Among 12 crystals that contain palladium, we look for a maximum atomic spin moment of 0.73 μB within 0.07 μB, calculating one candidate after another with vdW-DF in SIESTA 5.4.2. All crystals entered the calculations in structures previously relaxed with PBEsol.

Earlier calculations give the density of states near the Fermi level of each candidate:

| candidate | structure | DOS within 0.2 eV of the Fermi level (states/eV per atom) |
|---|---|---|
| MnFePd6 | P4/mmm | 0.677 |
| Fe3Pd | Cu3Au type | 1.066 |
| Fe2PdPt | Pmmm | 0.632 |
| Co2Pd | Immm | 1.107 |
| Fe4Co2NiPd | P4mm | 0.923 |
| Co2NiPd | P2_1/m | 0.952 |
| FeNi3Pd2 | P4mm | 1.330 |
| MnFeNi3Pd3 | Pmm2 | 0.694 |
| CoPd | P4/mmm | 1.229 |
| CoPd | Pmma | 1.101 |
| CoNi2Pd2 | R3m | 1.317 |
| Ni3Pd | R-3m | 1.581 |

The choice is guided by earlier results for crystals that contain palladium: where the density of states near the Fermi level is higher, the maximum atomic spin moment is mostly smaller.

The calculation for Co2Pd, the first candidate, yields a maximum atomic spin moment of 1.73 μB. This is too high, so the next candidate has a higher density of states near the Fermi level: FeNi3Pd2, with 1.330 states/eV per atom. It gives 2.82 μB. With FeNi3Pd2, the result moved away from the target despite its density of states near the Fermi level. The density of states near the Fermi level is therefore not all that counts, and we continue. To bring the value down, the next candidate has a higher density of states near the Fermi level. This is Ni3Pd at 1.581 states/eV per atom, giving 0.69 μB. This crystal falls within the tolerance and is therefore the match. The search took three runs.